This section looks for a crystal among 11 point defects in crystals that contain oxygen whose defect formation energy is 11.058 eV, give or take 0.600 eV. Candidates are calculated one by one with PBEsol in the unnamed plane-wave code.

The outward shift of the neighbours of every candidate is already known from earlier calculations. The table below collects these values.

| candidate | crystal structure | defect | mean outward shift of neighbours (Å) |
|---|---|---|---|
| La3NbO7 | Cmcm | Nb vacancy, cell of 43 atoms | 0.29 |
| Pb2TeO5 | C2/m | Te-on-Pb antisite (site 2 of 2), cell of 32 atoms | −0.16 |
| K2TaNbO6 | Cm | O vacancy (site 4 of 4), cell of 29 atoms | 0.07 |
| Ba3Sn2PbO9 | P-3m1 | Sn vacancy, cell of 29 atoms | 0.08 |
| Li3AlGa2O6 | Cm | O vacancy (site 3 of 4), cell of 35 atoms | −0.03 |
| CdSbO3 | R3 | Sb vacancy (site 1 of 2), cell of 29 atoms | 0.03 |
| Ba2ZrSnO6 | P4/mmm | O vacancy (next to 2 Zr), cell of 29 atoms | 0.00 |
| LuScB2O6 | R-3 | Sc vacancy, cell of 39 atoms | 0.17 |
| In2Ag2SO3 | Pm | Ag vacancy (next to 2 O), cell of 31 atoms | 0.04 |
| ZrHf3O8 | Amm2 | O vacancy (site 5 of 6), cell of 23 atoms | −0.07 |
| ThZrTiO6 | Cm | Ti-on-Th antisite, cell of 36 atoms | −0.26 |

The choice is guided by earlier results for point defects in crystals that contain oxygen: those whose outward shift of the neighbours is larger mostly have a defect formation energy that is higher. The first candidate is the O vacancy in ZrHf3O8, with a defect formation energy of 6.175 eV. With the result below the target, we try the Sn vacancy in Ba3Sn2PbO9, whose outward shift of the neighbours of 0.08 Å is larger. Its result is 11.179 eV. So this crystal is the one sought, found in two runs.